Among 13 crystals that contain molybdenum, a crystal with a formation energy of −2.076 eV/atom, within 0.090 eV/atom, is sought. Candidates are calculated one after the other with PBE in CP2K 2026.2. Earlier calculations provide the mean nearest-neighbour distance of every candidate, as shown below.

```
candidate    structure  mean nearest-neighbour distance (Å)
Co3Ru3WMo           Pm                                 2.59
W3MoO12             P4                                 1.82
HfNb2MoN4         Pmm2                                 2.20
W7Mo             P-4m2                                 2.61
Ru2Mo      cubic Laves                                 2.67
RuWMo2         Heusler                                 2.72
W7Mo              C2/m                                 2.75
WMoO4             Cmmm                                 1.98
WMoC2            P-6m2                                 2.20
PtMo           WC type                                 2.79
WMo3N2            C2/m                                 2.12
NbMoO4         P-42_1m                                 2.01
AlMoGe          P3_212                                 2.64
```

In choosing candidates, use is made of earlier results for crystals that contain molybdenum, in which a higher formation energy was mostly found where the mean nearest-neighbour distance was larger.

1. A first calculation was made for WMoC2, giving −0.220 eV/atom.
2. Since the result was too high, W3MoO12 was chosen next for its smaller mean nearest-neighbour distance of 1.82 Å. A value of −2.136 eV/atom was obtained.

This crystal is therefore taken to be the one sought, and the search is concluded after two runs.